TiO2 (anatase): the isotropic strain that gives a chosen pressure

For TiO2 (anatase), the isotropic strain is sought at which the pressure equals 4.2 GPa to within 0.9 GPa. The runs use PBEsol in the unnamed code. Calculations can be done at -3, -1.8, -1.2 and -0.6 % and at no other setting.

The first value, obtained at -1.2 %, is 7.9 GPa.
It is known that compressing the lattice raises the pressure. With the current value too high, the search continues at -0.6 %, which yields 3.8 GPa.
The result lies close enough to 4.2 GPa, so the search stops after two runs.